Search for a given surface energy among films with (10-10) faces

The question addressed here is which of 13 films with (10-10) faces has a surface energy of 1.3 J/m², within 0.1 J/m². The surface energy is calculated for one candidate at a time with PBEsol in VASP 6.6.1.

Previous calculations have established the mean nearest-neighbour distance of each candidate, and these values are summarized in the table.

```
candidate           crystal structure    film  mean nearest-neighbour distance (Å)
YF3(10-10)                      P-3m1   6.8 Å                                 2.20
CoAg(10-10)                      R-3m   6.2 Å                                 2.48
Mg3Zn2CdTe6(10-10)               P31m  13.4 Å                                 2.67
MnCrTe2(10-10)                  P-3m1  14.2 Å                                 2.75
Pt2Ge(10-10)                    P-62m  11.8 Å                                 2.48
ZrRu2(10-10)                 P6_3/mmc   8.9 Å                                 2.64
MnBi(10-10)                 NiAs type   3.7 Å                                 2.75
In3Sb2As(10-10)                 P-3m1   7.1 Å                                 2.81
VP(10-10)                   NiAs type   8.0 Å                                 2.32
GaInN2(10-10)                    R-3m   4.5 Å                                 1.98
AlN(10-10)                   P6_3/mmc  17.2 Å                                 1.90
Pb6SeS5(10-10)                  P-3m1   3.6 Å                                 2.63
MoB2(10-10)                  P6_3/mmc   5.0 Å                                 1.82
```

Prior results for films with (10-10) faces suggest that the surface energy is mostly lower where the mean nearest-neighbour distance is larger, and the search makes use of this relation. For MoB2(10-10), the first candidate, the surface energy is found to be 2.8 J/m². Since the value exceeds the target, the search turns to a crystal with a larger mean nearest-neighbour distance, namely CoAg(10-10) (2.48 Å). The result is 1.3 J/m². With this value the search is complete, as this crystal meets the requirement.